Using PBE in VASP, we calculate the strain normal to the plane of MnS (I-4m2) at several settings of the biaxial strain in the (001) plane, looking for the one that gives 2.5 % within 0.3 %. Runs are available at -2, -1, +1 and +2 % and at no other settings.

We start at -1 % and get 1.4 %. It helps to recall that a crystal that is stretched in a plane usually gets thinner across it. With the value too low, this points us toward -2 %, which gives 2.7 %. This lies within the tolerance, so we are done.